**Selecting from single layers by in-plane Young's modulus**

This section describes a search among 11 single layers for an in-plane Young's modulus of 144.61 N/m, within a tolerance of 3.00 N/m. Each candidate was calculated in turn with PET-MAD-S 1.6+D3(BJ) as implemented in UPET. From earlier calculations, the mean nearest-neighbour distance of each candidate is known. We list these values here.

| candidate | mean nearest-neighbour distance (Å) |
|---|---|
| ZrHf2S6 | 2.546 |
| ZnGa2S4 | 2.272 |
| PtSnSe4 | 2.554 |
| WMoS4 | 2.404 |
| SiSeS | 2.370 |
| PtSnS4 | 2.428 |
| WTe2 | 2.747 |
| PtSnTe4 | 2.739 |
| WSe2 | 2.544 |
| BP | 1.840 |
| ZnGa2Se4 | 2.404 |

The choice is guided by earlier results for single layers: those with a larger mean nearest-neighbour distance mostly have a lower in-plane Young's modulus.

For the first candidate, ZnGa2Se4, the calculation yields an in-plane Young's modulus of 96.06 N/m. Too low a value calls for a smaller mean nearest-neighbour distance. The next candidate is BP, at 1.840 Å, and it gives 142.82 N/m. This crystal satisfies the target of 144.61 N/m, which ends the search.